The target is a density of states near the Fermi level of 1.021 states/eV per atom for ZrTiCu2 (Cm), within 0.003 states/eV per atom, and the variable to adjust is the strain along [001] under uniaxial stress. Each run was a calculation with PBEsol in VASP. In practice, runs were possible at the following settings and no others: -0.5, 0, +0.5 and +1 %.

I started at 0 %, which gives 1.094 states/eV per atom. The value is above the target, but with only one result the direction is unclear, so I tried +1 % next, which gives 1.013 states/eV per atom. The target is bracketed by the runs at 0 % and +1 %, and the run at +0.5 %, in between, gives 1.021 states/eV per atom. This lies close enough to the target of 1.021 states/eV per atom, and the search was therefore stopped after three runs.